Among 8 point defects in crystals that contain nickel, one with a change in volume per atom of -2.23 %, within 0.10 %, is sought. Candidates are calculated one at a time with WC in SIESTA.

The following values of distance to the site's neighbours for the candidates come from earlier calculations.

| candidate | crystal structure | defect | mean distance to neighbours (Å) |
|---|---|---|---|
| FeNi | Fmmm | 25% Cu | 2.4918 |
| NiO | rock salt | 12.5% Au | 2.3368 |
| Co3Ni2Cu | P-3m1 | 16.7% Fe | 2.4777 |
| Co3Ni4Pt | P4/mmm | 25% Cu | 2.5780 |
| TiNi2PdSi4 | Pm | 25% Al | 2.6638 |
| NiSnF6 | R-3 | Pt-doped, cell of 32 atoms | 1.9703 |
| NiSb3 | Im-3 | 12.5% Fe | 2.5292 |
| SrNi4O8 | R-3m | 25% Co | 1.8793 |

Earlier results for point defects in crystals that contain nickel link distance to the site's neighbours and change in volume per atom: where the distance to the site's neighbours is larger, the change in volume per atom is mostly larger. This rule guides the search. The first candidate is SrNi4O8 with 25% Co, and its change in volume per atom comes out as -2.83 %. Since the value is too low, Pt-doped NiSnF6 follows, with its larger distance to the site's neighbours of 1.9703 Å. The result is -2.26 %. It is therefore the crystal that was sought, and no further candidates need checking.